The Fermi velocity of crystals of space group P3m1: finding a suitable crystal

Our task is to find, among 11 crystals of space group P3m1, a crystal whose Fermi velocity equals 3.59 ×10⁵ m/s within 0.05 ×10⁵ m/s. Calculations with LDA (VWN) in FLEUR MaX-R8.1 are carried out for one candidate at a time. Before these calculations, the structures were relaxed with a different method, PBE+D3(BJ).

The mean atomic mass of each candidate is already known and is listed below.

```json
[
  {"candidate": "CdHgAsCl", "mean atomic mass (u)": 105.8},
  {"candidate": "NbSbBr", "mean atomic mass (u)": 98.2},
  {"candidate": "VAsCl", "mean atomic mass (u)": 53.8},
  {"candidate": "NbBiBr", "mean atomic mass (u)": 127.3},
  {"candidate": "HfTeS", "mean atomic mass (u)": 112.7},
  {"candidate": "PtSeS", "mean atomic mass (u)": 102.0},
  {"candidate": "TiSeS", "mean atomic mass (u)": 53.0},
  {"candidate": "HfTeSe", "mean atomic mass (u)": 128.4},
  {"candidate": "PdTeSe", "mean atomic mass (u)": 104.3},
  {"candidate": "NbPBr", "mean atomic mass (u)": 67.9},
  {"candidate": "NbAsBr", "mean atomic mass (u)": 82.6}
]
```

The choice is guided by a tendency seen in earlier results for crystals of space group P3m1: a higher mean atomic mass mostly goes with a higher Fermi velocity.

The search starts at VAsCl, whose calculated Fermi velocity is 1.31 ×10⁵ m/s. The result falls short of the target. We therefore turn to CdHgAsCl, whose mean atomic mass is higher at 105.8 u, and obtain 3.70 ×10⁵ m/s. A straight line through the last two results puts the target at a mean atomic mass of about 103.4 u. Of the remaining candidates, PdTeSe comes nearest (104.3 u), and it gives 6.30 ×10⁵ m/s. Contrary to the guide, the value for PdTeSe departs from the target. The mean atomic mass does not account for everything, and the search is continued. Since the value is too high, the next candidate should have a lower mean atomic mass. We choose NbPBr (67.9 u), which gives 2.95 ×10⁵ m/s. From a linear estimate based on the last two results, the target should lie at a mean atomic mass of about 74.9 u. The nearest candidate left is NbAsBr (82.6 u), which gives 3.62 ×10⁵ m/s. The value is within the tolerance of the target, and this crystal is the one sought.